The aim here is to find the strain along [001] under uniaxial stress at which Hf4N3 (I4/mmm) has a density of 13.696 g/cm³, within 0.010 g/cm³. The density was calculated with PBEsol in Quantum ESPRESSO 7.5. The setting can take only the values -1.5, -0.75, 0, +0.75 and +1.5 %, and no other values were available for the calculations.

A first run at 0 % gives 13.809 g/cm³.
At this point the value is too high. It is known that stretching a crystal usually lowers its density. Following this, we chose +1.5 %, which gives 13.694 g/cm³.
This is within the tolerance, so the search is complete.
If one interpolates between the runs, 13.696 g/cm³ is reached exactly at roughly +1.474 %.